**Share of Ba replaced by Sr as a means of setting the band gap of Ba2ZrSnO6 (P4/mmm)**

We seek the share of Ba replaced by Sr at which the band gap of Ba2ZrSnO6 (P4/mmm) equals 3.069 eV to within 0.020 eV. The calculations use r2SCAN as implemented in the unnamed code. Runs are limited to 0, 25, 50, 75 and 100 %, and no intermediate settings are available.

We begin at 75 %, which gives 3.319 eV. Because this is above the target and one run cannot show the trend, a second run at 100 % is needed. It yields 3.416 eV.

A linear estimate from the last two results places the target near 11 %. We therefore run at 0 %, the closest available setting, and obtain 3.014 eV. The last two results define a straight line that meets the target at about 14 %. At 25 %, the nearest setting available, the value is 3.112 eV. No setting meets the tolerance. The target of 3.069 eV lies between the results for the neighbouring settings 0 % and 25 %, but neither is close enough. The closer of the two is 25 %, with 3.112 eV, and a straight line between the two results reaches the target at about 14 %.

For reference, every run discussed so far is summarised below, in the order in which it was made.

| share replaced (%) | band gap (eV) |
|---|---|
| 75 | 3.319 |
| 100 | 3.416 |
| 0 | 3.014 |
| 25 | 3.112 |